For Y2Al3SiSn (Cm), which thickness of a film with (010) faces brings the density of states near the Fermi level to 0.53 states/eV per atom, within 0.01 states/eV per atom? We calculate it with PBEsol, using the unnamed plane-wave code. The available runs are at 4.1, 6.2, 8.2 and 10.3 Å only.

Starting from 4.1 Å, we obtain 0.65 states/eV per atom.

The first run used an end of the available range and gave a value above the target. Only settings on one side remain, so 8.2 Å is run next. It gives 0.53 states/eV per atom.

The result matches 0.53 states/eV per atom within the tolerance, which ends the search after two runs.